## Finding the biaxial strain in the (010) plane that gives Mg2CdHgTe4 (Cm) a chosen band gap

Our task is to find the biaxial strain in the (010) plane that brings the band gap of Mg2CdHgTe4 (Cm) to 0.902 eV, within 0.007 eV. Each trial is a calculation with PBE, run in VASP. The available settings are limited to -1, 0, +1 and +2 %. Other settings cannot be computed.

We start at 0 %. The result is 0.888 eV.
The result is too low, but one point alone does not show the direction. A second run at -1 % gives 0.905 eV.
We are now within the tolerance, and the search is complete.
If we interpolate between the runs, 0.902 eV is reached exactly at roughly -0.82 %.